TiSnS4 (P-3m1): dependence of the volume per atom on biaxial strain in the (0001) plane

Calculations with PBE+D3(BJ) in GPAW 26.7.0 were used to find the biaxial strain in the (0001) plane that brings the volume per atom of TiSnS4 (P-3m1) to 20.592 Å³ within 0.030 Å³. Within this data set, the setting takes the values 0, +0.8, +1.6 and +2.4 % only.

The first run, at +1.6 %, gives 20.808 Å³. It is known that stretching a crystal usually gives it more volume. As the value so far is too high, the next run used 0 % and yielded 20.373 Å³. The last two results, connected by a straight line, meet the target at about +0.81 %. At +0.8 %, the closest available setting, the result is 20.593 Å³. This meets the target within the tolerance, so the search terminates.